## Search of crystals that contain gallium for a crystal of given band gap

Using PBE+D3 in CP2K, I calculate the band gap of one candidate at a time, looking among 8 crystals that contain gallium for a value of 0.242 eV within 0.030 eV. Structures had been relaxed with PBE prior to these runs.

Known values of the mean atomic mass for the candidates:

| candidate | structure | mean atomic mass (u) |
|---|---|---|
| AlGa4In3As8 | Pm | 78 |
| GaInSbAs | Pmm2 | 95 |
| AlGa4In3P8 | Pm | 56 |
| GaAlAs2 | R3m | 62 |
| AlGa4In3N8 | Pm | 48 |
| Al2GaSb2As | P3m1 | 74 |
| AlGa4In3Sb8 | Pm | 102 |
| AlGa6Sb7 | R3m | 93 |

Among crystals that contain gallium, a higher mean atomic mass has mostly gone with a smaller band gap in earlier results. This guides which candidate I try next.

My first run is for AlGa6Sb7. The band gap is 0.000 eV. Too low. I pick AlGa4In3As8, with a lower mean atomic mass of 78 u, and get 0.000 eV. Below the target, so the next candidate should have a lower mean atomic mass. GaAlAs2, at 62 u, gives 0.633 eV. Drawing a straight line through the last two points, I expect the target at a mean atomic mass of roughly 72 u. I pick Al2GaSb2As (74 u) and get 0.165 eV. Search ended without a match. The results and the guiding rule point to a mean atomic mass between 62 u and 74 u, but none of the remaining candidates falls in that interval. Closest result: Al2GaSb2As, with 0.165 eV.